Share of Sn replaced by Pb needed for the target mean nearest-neighbour distance of SnTe (rock salt)

Goal: the share of Sn replaced by Pb at which the mean nearest-neighbour distance of SnTe (rock salt) reaches 3.264 Å, within 0.004 Å. Calculations with PBE in Quantum ESPRESSO 7.5 answer this. Runs are possible only at 0, 25, 50, 75 and 100 %.

At 25 %, the first run gives 3.224 Å.

The value is too low. With one run the direction is unknown, so we try 75 %, which gives 3.263 Å.

This meets the target: 75 %, with 3.263 Å, after two runs.